Adjustment of the biaxial strain in the (0001) plane to reach a chosen density for Co2Ni2Cu (R3m)

Target: a density of 9.55 g/cm³ for Co2Ni2Cu (R3m), within 0.01 g/cm³. The setting varied is biaxial strain in the (0001) plane, and each run is carried out with LDA in Quantum ESPRESSO 7.5. The workflow supports runs at the following settings only: -0.75, 0, +0.75 and +1.5 %.

We start at 0 %, which gives 9.75 g/cm³. Because stretching a crystal usually lowers its density and the current value is too high, the workflow selects +0.75 % as the next setting. It returns 9.65 g/cm³. A straight line through the last two runs reaches the target at about +1.50 %. The nearest available setting is +1.5 %, which gives 9.55 g/cm³. The result is close enough to 9.55 g/cm³, and the search stops here after three runs.